Locating the biaxial strain in the (001) plane at which SiGe3Sn2 (Imm2) attains a prescribed volume per atom

We ask what biaxial strain in the (001) plane brings the volume per atom of SiGe3Sn2 (Imm2) to 27.06 Å³, allowing a deviation of 0.03 Å³. The answer is sought through calculations with PET-OMat-S in UPET. The calculations, however, can be carried out only at the settings -1, -0.5, 0, +0.5 and +1 %, and the answer must therefore be sought among these values.

We begin at 0 %, where the calculation gives 27.23 Å³.

It is known that stretching a crystal usually gives it more volume. With the current value too high, this fixes the side on which the search must continue, and the run with −0.5 % returned 27.08 Å³. With this value inside the tolerance, the search comes to an end.